Which of the 15 films that contain aluminium has a band gap of 3.06 eV, give or take 0.09 eV? I checked one candidate at a time with PBE calculations in GPAW.

Here is the mean nearest-neighbour distance for each candidate, taken from earlier calculations:

```json
[
  {"candidate": "AlCo(110)", "crystal structure": "CsCl type", "film": "12.1 Å", "mean nearest-neighbour distance (Å)": 2.4449},
  {"candidate": "Al2B3As5(100)", "crystal structure": "C2", "film": "16.5 Å", "mean nearest-neighbour distance (Å)": 2.1833},
  {"candidate": "KLaAl8(010)", "crystal structure": "C2/m", "film": "6.6 Å", "mean nearest-neighbour distance (Å)": 2.8140},
  {"candidate": "Al2AsP(11-20)", "crystal structure": "R3m", "film": "7.9 Å", "mean nearest-neighbour distance (Å)": 2.3805},
  {"candidate": "AlGa2As3(001)", "crystal structure": "–", "film": "8 Å, Ga at the surface", "mean nearest-neighbour distance (Å)": 2.6387},
  {"candidate": "Li9Al4(110)", "crystal structure": "P-1", "film": "4.3 Å", "mean nearest-neighbour distance (Å)": 2.7329},
  {"candidate": "Al4GaAs5(100)", "crystal structure": "Imm2", "film": "6.1 Å", "mean nearest-neighbour distance (Å)": 2.4702},
  {"candidate": "AlGaSe3(010)", "crystal structure": "Cc", "film": "10.3 Å", "mean nearest-neighbour distance (Å)": 2.3876},
  {"candidate": "Al3Ni(111)", "crystal structure": "Cu3Au type", "film": "6.7 Å", "mean nearest-neighbour distance (Å)": 2.6375},
  {"candidate": "Al2InP3(11-20)", "crystal structure": "P3m1", "film": "4.0 Å", "mean nearest-neighbour distance (Å)": 2.3458},
  {"candidate": "AlGa2SbAs2(100)", "crystal structure": "I-4m2", "film": "8.4 Å", "mean nearest-neighbour distance (Å)": 2.5116},
  {"candidate": "ScAl3O6(10-10)", "crystal structure": "P-3m1", "film": "5.4 Å", "mean nearest-neighbour distance (Å)": 1.8452},
  {"candidate": "Al2CuAg2(001)", "crystal structure": "–", "film": "9 Å, Ag at the surface", "mean nearest-neighbour distance (Å)": 2.6544},
  {"candidate": "AlAuO2(10-10)", "crystal structure": "P6_3/mmc", "film": "12.7 Å", "mean nearest-neighbour distance (Å)": 1.9711},
  {"candidate": "Al3Ga3Bi2SbAs3(010)", "crystal structure": "Cm", "film": "12.8 Å", "mean nearest-neighbour distance (Å)": 2.5512}
]
```

Among films that contain aluminium, a larger mean nearest-neighbour distance has mostly gone with a smaller band gap in earlier results. That steered which candidate I picked next.

I started with KLaAl8(010), which gave 0.00 eV. That is too low, so the next candidate needed a smaller mean nearest-neighbour distance: ScAl3O6(10-10), with 1.8452 Å. It gave 3.08 eV. This one fits, and the search ended after two runs.